We are looking for a crystal among 15 crystals that contain titanium with a maximum zone-centre phonon frequency without LO shift of 705 cm⁻¹, give or take 20 cm⁻¹. Each candidate is calculated in turn with r2SCAN in the unnamed code.

From previous calculations, we already know the volume per atom of every candidate. They are listed below.

| candidate | volume per atom (Å³) |
|---|---|
| Ti2CdGeO6 (R3) | 12.2 |
| TiAlCu2 (P4mm) | 13.6 |
| TiTaRuW (F-43m) | 15.5 |
| Ti2RuMo (P4/mmm) | 15.0 |
| TiAgIr2 (P4/mmm) | 14.9 |
| TiAl3 (Cu3Au type) | 15.5 |
| ZrTiO4 (Pmma) | 12.9 |
| TiAlAg (I4mm) | 16.3 |
| TiTaAl6 (P4/mmm) | 15.6 |
| TiAl2Co (Heusler) | 13.7 |
| Ti2SiGe (C2/m) | 15.2 |
| Ti2N (rutile) | 12.3 |
| TiMo (CsCl type) | 15.7 |
| HfTiB2 (P4/mmm) | 12.9 |
| TiAgPtRu (F-43m) | 15.3 |

To choose among the candidates, we lean on earlier results for crystals that contain titanium. In those, a larger volume per atom mostly came with a lower maximum zone-centre phonon frequency without LO shift.

We start with TiAl2Co, which gives 367 cm⁻¹.

That is too low. The next candidate, Ti2N, has a smaller volume per atom (12.3 Å³) and gives 643 cm⁻¹.

Too low, so the next candidate should have a smaller volume per atom. We take Ti2CdGeO6 (12.2 Å³) and get 699 cm⁻¹.

Ti2CdGeO6 meets the target with 699 cm⁻¹, close enough to 705 cm⁻¹. That took three runs.